For InP (zinc blende), runs with PBE in PySCF were used to locate the biaxial strain in the (111) plane that gives a band gap of 0.440 eV ± 0.010 eV. All calculations start from structures previously relaxed with PBEsol. Results exist for the settings -1.5, -0.75, 0, +0.75 and +1.5 % only. Intermediate settings were not computed.

The run at 0 %, the first of the series, gives 0.654 eV. The value is higher than required. A second run, at +1.5 %, is needed to see which way it changes, and it gives 0.441 eV. As the result falls within the tolerance, the search is complete.